A crystal is sought among 10 crystals that contain lead whose bulk modulus lies within 6 GPa of 167 GPa. The candidates are calculated in turn with LDA, run in VASP.

For each candidate, the table lists the formation energy obtained in earlier calculations.

\begin{tabular}{lr}
\hline
candidate & formation energy (eV/atom) \\
\hline
Si2Pb3C (I-4m2) & 0.90 \\
TaAlPb2O6 (P4/mmm) & -2.58 \\
BaSn2PbO6 (P4/mmm) & -2.15 \\
SiPbS4 (P-4m2) & -0.26 \\
OsPb (P2\_13) & 1.04 \\
BaZr2PbO6 (Pmm2) & -3.26 \\
SrTi2PbO6 (Fm-3m) & -3.14 \\
Pb5SeS4 (I4/mmm) & -0.59 \\
PbTiO3 (cubic perovskite) & -2.67 \\
Pb3TeSeS (P3m1) & -0.49 \\
\hline
\end{tabular}

For crystals that contain lead, earlier results suggest that a higher formation energy usually comes with a lower bulk modulus, so the choice follows that trend.

1. We start with TaAlPb2O6, which gives 204 GPa.
2. Since the value exceeds the target, we turn to a crystal with a higher formation energy, Pb5SeS4 (−0.59 eV/atom). Its result is 63 GPa.
3. A straight line through the last two results puts the target at a formation energy of about −2.06 eV/atom. Of the remaining candidates, BaSn2PbO6 comes nearest (−2.15 eV/atom) and gives 171 GPa.

This crystal is the one sought, and the search ends.